Selecting among crystals of space group P3m1 by their transverse speed of sound

Our target is a transverse speed of sound of 1.4 km/s, within 0.1 km/s, among 11 crystals of space group P3m1. Candidates are calculated one at a time with PET-MAD-S 1.6 in UPET 0.3.1.

We start from the mean atomic mass, known in advance for all candidates:

| candidate | mean atomic mass (u) |
|---|---|
| Ti2AlRu | 55.95 |
| NbSi3Ge2C2 | 43.31 |
| YAlN2 | 35.98 |
| InHgPt | 170.16 |
| MgCuSe2 | 61.45 |
| Cd6TeSe3S2 | 91.92 |
| GaBSbP | 58.32 |
| Nb2WCN2 | 68.28 |
| K3NaAu8 | 143.00 |
| AlGa2Sb2P | 73.49 |
| Al6PN5 | 21.91 |

In earlier results for crystals of space group P3m1, candidates with a higher mean atomic mass mostly had a lower transverse speed of sound, so we let the mean atomic mass steer the search.

First in line is GaBSbP. Its transverse speed of sound is 3.5 km/s.

To bring the result down, we pick a crystal with a higher mean atomic mass, namely K3NaAu8 (143.00 u), and obtain 1.5 km/s.

That result lies within the tolerance, which makes this crystal the one sought. The search took two runs in total.